## Target formation energy among crystals that contain cadmium

We screen 12 crystals that contain cadmium for a formation energy of -0.56 eV/atom, within 0.06 eV/atom, calculating one candidate after another with r2SCAN in VASP.

Earlier calculations give the mean nearest-neighbour distance of each candidate, listed below.

```
candidate        structure  mean nearest-neighbour distance (Å)
Zn3CdSe3S              R3m                               2.4211
MgCd2O3               P3m1                               2.0817
Mg2Cd2TeSeS2          Amm2                               2.5433
Zn2CdSe2S               P1                               2.4214
CdPd2          cubic Laves                               2.7841
Cd5Se4S               Immm                               2.7997
CdAg2Pb              F-43m                               3.0429
Mg3ZnBe2Cd2S8           P2                               2.2986
Cd4Hg4Te6SeS          Pmm2                               2.7250
Mg4Cd4Te5Se3            Pm                               2.6857
Mg2ZnCdHg2Te6       Pmn2_1                               2.7626
MgZn3Cd2O6              P1                               2.0031
```

Among crystals that contain cadmium, a larger mean nearest-neighbour distance has mostly gone with a higher formation energy in earlier results. The search uses this as a guide. The first candidate is CdPd2, with a formation energy of -0.18 eV/atom. To lower the result, Mg2Cd2TeSeS2 is chosen for its smaller mean nearest-neighbour distance of 2.5433 Å. It gives -1.06 eV/atom. A straight line through the last two results puts the target at a mean nearest-neighbour distance of about 2.6801 Å. Of those left, Mg4Cd4Te5Se3 comes nearest (2.6857 Å) and gives -0.91 eV/atom. To raise the result, Mg2ZnCdHg2Te6 is chosen for its larger mean nearest-neighbour distance of 2.7626 Å. It gives -0.59 eV/atom. With the target of -0.56 eV/atom met within tolerance, this crystal ends the search. In total, four runs were made.